The question is which biaxial strain in the (001) plane brings the in-plane stress of LaCeZn4 (Imm2) to -1.16 GPa, within 0.10 GPa. Calculations with PBEsol in the unnamed code answer it. The set of possible settings is limited to -1.5, -0.75, +0.75 and +1.5 %.

Starting at +0.75 % yields 0.58 GPa.

So far the result is too high. Since more stretching needs more tensile stress, the next setting is -1.5 %. It gave -1.14 GPa. The value falls inside the tolerance. The search took two runs in all.